PBEsol calculations in VASP are used to find the pressure that gives Ta3Al3C5 (P6_3/mmc) a lattice parameter c of 26.51 Å. A result within 0.04 Å counts as a match. The settings that can be computed are 0, 5, 10, 15 and 20 GPa.

The first run, at 0 GPa, gives 26.64 Å. The last result was too high. The choice of the next setting follows from the fact that pressure usually shortens the lattice parameters. That setting is 5 GPa. It yields 26.42 Å. The search ends without a match. The target of 26.51 Å falls between the results for the neighbouring settings 0 GPa and 5 GPa. Neither result is within the tolerance. The best is 5 GPa, with 26.42 Å. A straight line between them would reach the target at about 3.0 GPa.